The task is to find, among 14 crystals of four elements, one whose mean nearest-neighbour distance is 2.703 Å to within 0.040 Å. Each candidate is calculated in turn with PBE in VASP. To guide the search we use the mean atomic mass, already known for each candidate and listed below.

```
candidate,structure,mean atomic mass (u)
SrZrGa2Pb2,Amm2,122.11
GaIn4Sb4P,Cm,104.70
LiLa2ZnTl2,P-6m2,126.48
LiZr2SbO6,P4/mmm,40.71
PtWSe2S2,Imm2,100.16
LaTiAl2O6,I-42m,33.67
SrZrAl2O6,R32,32.88
Ti2NbMoSi4,Pmm2,49.62
LuCoNiO4,R3m,50.94
VGaSb4Se10,Cm,87.34
Mo4BP2C,P-3m1,58.57
NbGaRhRu,P4mm,91.65
Ti3Al2W3C4,P-3m1,66.43
Ga2Ag2TeS3,C2,72.37
```

Earlier results for crystals of four elements suggest a trend: a higher mean atomic mass usually comes with a larger mean nearest-neighbour distance. The choice of candidates follows this trend.

1. Our first calculation is for Ga2Ag2TeS3, with a result of 2.425 Å.
2. Too low. We therefore choose PtWSe2S2, with a higher mean atomic mass of 100.16 u, and obtain 2.430 Å.
3. To bring the result up, we pick a crystal with a higher mean atomic mass, namely SrZrGa2Pb2 at 122.11 u. The calculation gives 2.957 Å.
4. Fitting a straight line through the last two points, we aim for a mean atomic mass of about 111.53 u. That leads us to GaIn4Sb4P (104.70 u), which gives 2.691 Å.

This crystal meets the target of 2.703 Å within the tolerance, so it is the one we were looking for. The search took four runs.